A screen of crystals of space group I-4 for a chosen effective electron mass

Using the unnamed code with r2SCAN+rVV10, we calculate the effective electron mass of 12 crystals of space group I-4 one at a time, until one reaches 0.58 mₑ within 0.08 mₑ.

From earlier calculations, the band gap of every candidate is already known:

```
candidate   band gap (eV)
BaCaWPbO6            3.09
SiSnPb2P4            0.30
ZrHfSiGeO8           4.76
Sc2TaVO8             2.80
Mg2SiGeAs4           1.43
Zn2SiSnP4            1.43
Sc2TaBiO8            2.05
GaAg2BS4             2.13
Hf2SiGeO8            5.25
SrMgMoPbO6           2.37
ZnSiPbSe4            1.25
Sc2TaNbO8            3.87
```

Earlier results for crystals of space group I-4 show that those with a larger band gap mostly have a larger effective electron mass. This guides the choice of candidates.

A first run on SrMgMoPbO6 yields 1.19 mₑ. The value lies above the target. Next is Mg2SiGeAs4, whose band gap of 1.43 eV is smaller, and it gives 0.53 mₑ. The search is therefore over: this crystal meets 0.58 mₑ.